The pressure is varied until the calculated lattice parameter c of KNO3 (R3m) comes within 0.10 Å of 7.75 Å. All runs use PBEsol in CP2K. Calculations can be carried out only at the following settings: 0, 4, 8 and 16 GPa.

The initial run is made at 0 GPa and gives 9.06 Å.

At this stage the result was too high. It is known that pressure usually shortens the lattice parameters. Accordingly, the search moved to 4 GPa, where the calculated value was 7.70 Å. This result lies within the tolerance, and the search ended.